We look for the crystal among 12 crystals of space group Imm2 whose maximum zone-centre phonon frequency without LO shift is 925.41 cm⁻¹, within 20.00 cm⁻¹, and calculate the maximum zone-centre phonon frequency without LO shift of one candidate at a time with LDA in the unnamed plane-wave code. The table below lists the mean atomic mass of each candidate, which is already known.

\begin{tabular}{lr}
\hline
candidate & mean atomic mass (u) \\
\hline
TaNbN2 & 75.5 \\
BaSrRu2O6 & 52.3 \\
YSc2In2N5 & 47.8 \\
Si2Ge3C & 47.7 \\
Si3Ge3N8 & 29.6 \\
YSc2Al2N5 & 30.3 \\
CuRhF8 & 31.8 \\
ZnCd2Te2Se & 104.1 \\
ZnHg2Te3 & 141.6 \\
Ta2AsP & 116.9 \\
Ga2In3As2P3 & 72.7 \\
YSc2Ga2N5 & 38.8 \\
\hline
\end{tabular}

Earlier results for crystals of space group Imm2 show that those with a higher mean atomic mass mostly have a lower maximum zone-centre phonon frequency without LO shift, and this guides the choice of the next candidate.

A calculation for Ga2In3As2P3, the first candidate, yields 344.70 cm⁻¹.

The value lies below the target, and Si3Ge3N8, with a lower mean atomic mass of 29.6 u, comes next. The calculation yields 924.43 cm⁻¹.

This meets the target of 925.41 cm⁻¹, so this crystal is the one sought.